Adjustment of biaxial strain in the (100) plane to reach a specified mean nearest-neighbour distance for Ba2IrO4 (I4/mmm)

The biaxial strain in the (100) plane at which the mean nearest-neighbour distance of Ba2IrO4 (I4/mmm) reaches 2.2067 Å, within 0.0020 Å, is determined from PBEsol calculations performed with the unnamed plane-wave code. No settings other than -0.8, 0, +0.8 and +1.6 % were available for the calculations.

The first run, at 0 %, gives 2.1903 Å. +1.6 % was tried next, because the value so far was too low and stretching a crystal usually moves its atoms apart. It gave 2.2115 Å.

A setting between 0 % and +1.6 %, where the target is bracketed, is tried next: at +0.8 %, 2.2006 Å is obtained. No setting meets the tolerance. The neighbouring settings +0.8 % and +1.6 % give results either side of the target of 2.2067 Å, but neither lies close enough. The nearer is +1.6 %, with 2.2115 Å, and a straight line between the two results reaches 2.2067 Å at about +1.25 %.